Among 12 crystals that contain phosphorus, we seek one whose band gap is 2.46 eV within 0.10 eV, calculating candidates one by one with LDA in GPAW. The calculations rest on structures relaxed earlier with PBE. For all candidates, the mean atomic mass is available beforehand:

```
candidate	mean atomic mass (u)
Ga2B2Sb2AsP (Pm)	63.81
Ga2InP3 (Cmc2_1)	57.86
B6P (R-3m)	13.69
GaP3O9 (Cc)	23.59
MgSiP2 (R-3m)	28.58
Al3InAsP3 (Pmm2)	45.45
Ga8SbP7 (Cm)	56.02
Al2Ga4SbPN4 (Cm)	45.13
Zn2HgAsP (P4mm)	87.45
LiBeP (P4/nmm)	15.64
Al2GaP3 (Cc)	36.10
Ga3In3SbAsP4 (Pm)	72.85
```

Within crystals that contain phosphorus, those with a higher mean atomic mass have mostly shown a smaller band gap in earlier results, and the selection follows this rule.

1. Calculation starts with Al2GaP3, whose band gap comes out at 1.52 eV.
2. The value is too low, which points to a lower mean atomic mass. The next candidate, LiBeP at 15.64 u, gives 1.09 eV.
3. LiBeP does not follow the rule of thumb, since its result lies further from the target. Factors besides the mean atomic mass play a part, and the search continues. The next candidate, B6P, has a lower mean atomic mass of 13.69 u, chosen because the last result was too low. Its result is 2.43 eV.

This is the crystal sought, and the search ends.